The question addressed is at which biaxial strain in the (10-10) plane the band gap of Cs2PtC2 (P-3m1) comes to 1.02 eV, within 0.01 eV. It is answered with PBE calculations in Quantum ESPRESSO. Only the settings -2.25, -1.5, -0.75 and 0 % are available for runs.

The first run, at 0 %, gives 1.22 eV.
The first run was made at one end of the available settings, and its value was too high. Only settings on one side remain, so -1.5 % was run next. It gave 1.08 eV.
A linear estimate from the last two runs places the target at about -2.14 %. The run is made at -2.25 %, the nearest available setting, and gives 1.02 eV.
With this, 1.02 eV is reached within the tolerance, and no further setting is tried.